At which biaxial strain in the (0001) plane does the in-plane stress of WSeS (P-6m2) come to -3.2 GPa, within 0.6 GPa? The search answers this with PBE+D3(BJ) calculations in VASP 6.6.1. Calculations are available only at -2.4, -1.2, +1.2 and +2.4 %.

A first calculation at +1.2 % yields 3.1 GPa. A result that is too high calls for a change of setting. The change is chosen because more stretching needs more tensile stress. -2.4 % is taken next. It yields -7.0 GPa. The last two runs define a straight line. It meets the target at about -1.0 %. The next run is at -1.2 %, the nearest available setting, and gives -3.3 GPa. The target of -3.2 GPa is reached within the tolerance. The search ends after three runs.